We searched 11 crystals that contain aluminium for one with a density of 2.99 g/cm³ (within 0.10 g/cm³). Candidates were calculated one after another with PBEsol+D4 in VASP. Each candidate's mean atomic mass was available before the search:

| candidate | structure | mean atomic mass (u) |
|---|---|---|
| AlFe | CsCl type | 41 |
| TiAl | CsCl type | 37 |
| Al2O3 | P-3m1 | 20 |
| AlSn | WC type | 73 |
| AlN | wurtzite | 20 |
| AlNi | CsCl type | 43 |
| Ti3Al | Fm-3m | 43 |
| AlNi | Cmmm | 43 |
| AlRh | CsCl type | 65 |
| Al2O3 | R-3c | 20 |
| Al2Cu | I4/mmm | 39 |

Earlier results for crystals that contain aluminium showed that those with a higher mean atomic mass mostly have a higher density. This guided the choice of candidates.

For Ti3Al, the first candidate, the result was 4.42 g/cm³. This was too high, so a crystal with a lower mean atomic mass came next: Al2O3 (P-3m1), whose mean atomic mass is 20 u. It gave 3.01 g/cm³. The result was within the tolerance, and the search ended with this crystal.